### Si2N2O (Cmc2_1): reaching a target electron affinity by varying the thickness of a film with (110) faces

For Si2N2O (Cmc2_1), we look for the thickness of a film with (110) faces that brings the electron affinity to 2.57 eV, allowing a tolerance of 0.01 eV. Each run is an r2SCAN calculation in the unnamed plane-wave code. We are restricted here to a fixed set of settings, namely 4.7, 9.4, 14.1 and 18.8 Å.

A first run at 9.4 Å gives a value of 2.67 eV. That lies above the target. To see which direction helps, we add a run at 14.1 Å, and obtain 2.59 eV. Since the last step went the right way without going far enough, we take 18.8 Å, further along. It yields 2.57 eV. This value is close enough to the target, so the search is finished.